Exercise: which of 8 crystals of four elements has an effective hole mass of 0.4 mₑ, within 0.1 mₑ? The effective hole mass is calculated with PBEsol in VASP, one candidate at a time. We already know the minimum direct gap of every candidate from earlier calculations. The values are as follows.

| candidate | structure | minimum direct gap (eV) |
|---|---|---|
| Sr2VAlO6 | Fm-3m | 1.342 |
| Mg2GeSn2O8 | C2/m | 1.788 |
| CaLa3As3S | P-6m2 | 0.775 |
| TaNbBi2O8 | P2/c | 3.255 |
| MgCu2SiSe4 | Pmn2_1 | 0.873 |
| ZrSn2Pb3O9 | P4/mmm | 2.341 |
| BaSnPCl | R3m | 1.115 |
| MgZn2Cd3Te6 | P3m1 | 0.827 |

For crystals of four elements, earlier results link the two properties: a larger minimum direct gap mostly comes with a larger effective hole mass. This tells us which candidate to try.

Start with MgZn2Cd3Te6. Its effective hole mass is 0.2 mₑ. Too low. We move to a larger minimum direct gap and choose MgCu2SiSe4 (0.873 eV). This gives 0.4 mₑ. The search ends here, since this crystal is the one we looked for.